This section describes a search over 9 crystals of space group C2. The target is a band gap of 3.65 eV, with a tolerance of 0.10 eV, and each band gap is computed with PBE in Quantum ESPRESSO, one candidate at a time. Structural relaxation was done beforehand with PBEsol.

For every candidate we already know the mean atomic mass, as listed below.

| candidate | mean atomic mass (u) |
|---|---|
| Na3Li2ReO6 | 30.42 |
| AuAsP2O7 | 40.53 |
| AuAsP2S7 | 50.75 |
| AuAsP2Se7 | 80.60 |
| Si5Ge2C3 | 32.17 |
| Ta2NbSi3Ge3 | 84.11 |
| Al8Cu3Ir | 49.89 |
| Si3SnO8 | 27.58 |
| LaYNb2O8 | 45.13 |

In crystals of space group C2, as earlier results show, the band gap mostly decreases as the mean atomic mass becomes higher. This served as our guide in the search.

1. Our first candidate, Na3Li2ReO6, gives a band gap of 2.31 eV.
2. Too low, so we move to a lower mean atomic mass. The candidate Si3SnO8 has 27.58 u and gives 3.57 eV.

Since this crystal meets the target, we stop here.